Here the task is to pick, out of 11 crystals that contain germanium, one whose effective hole mass is 4.33 mₑ, within 0.20 mₑ. Each candidate is run separately with PBEsol in VASP 6.6.1. For each candidate, the band gap is available from earlier calculations:

| candidate | structure | band gap (eV) |
|---|---|---|
| Ba3HfGeO7 | I4mm | 2.476 |
| Sc2ZnGeO6 | P-6m2 | 0.299 |
| GeSn3F8 | C2 | 3.193 |
| SiGe2SnO8 | Pm | 1.728 |
| Cd2SiGeP4 | I-4 | 1.257 |
| MgCdGePbO6 | R3 | 0.574 |
| Au2GeO2 | C2/c | 0.795 |
| KLiGe2 | Imm2 | 0.381 |
| BaAlGeH | P3m1 | 0.672 |
| Ca2GeO4 | P2_1/c | 3.954 |
| Hf4SiGeSn2O16 | P-4m2 | 3.180 |

Going by earlier results for crystals that contain germanium, those with a larger band gap mostly have a larger effective hole mass. This guides which one to try.

First up is Sc2ZnGeO6, which gives 0.89 mₑ. Too low. Moving to a larger band gap, the next candidate is Ba3HfGeO7 at 2.476 eV, giving 4.46 mₑ. This crystal matches 4.33 mₑ within tolerance, which ends the search.